Which biaxial strain in the (0001) plane gives BN (P6_3/mmc) the band gap we want

We want the biaxial strain in the (0001) plane at which BN (P6_3/mmc) has a band gap of 3.58 eV, give or take 0.02 eV. I used LDA in FLEUR to find it. The structures were not relaxed with the method used here. That step was done with r2SCAN+rVV10. Any run would have to use one of -4.5, -3, -1.5 and 0 %.

Starting at 0 %, I got 3.37 eV. My first run sat at the very end of the available settings. Its value came out too low. So the search can only move in one direction. I ran -3 % next. The result is 3.59 eV. This one is within the tolerance. The search is finished. An interpolation between the runs places exactly 3.58 eV near -2.86 %.